This section determines which pressure brings the volume per atom of GeCl3 (R-3) to 29.1 Å³ within 0.4 Å³, using HSE06+D3 in VASP. Calculations are available only at 0, 1, 2, 3 and 4 GPa.

A first calculation at 0 GPa yields 33.0 Å³. It is known that pressure lowers the volume per atom. Given a result that is too high, the search continued with 2 GPa, which gave 27.0 Å³.

A linear estimate from the last two runs places the target near 1.3 GPa. The closest setting that can be used is 1 GPa, and it yields 29.0 Å³. The result is close enough to 29.1 Å³ to lie within the tolerance, so the search stops here.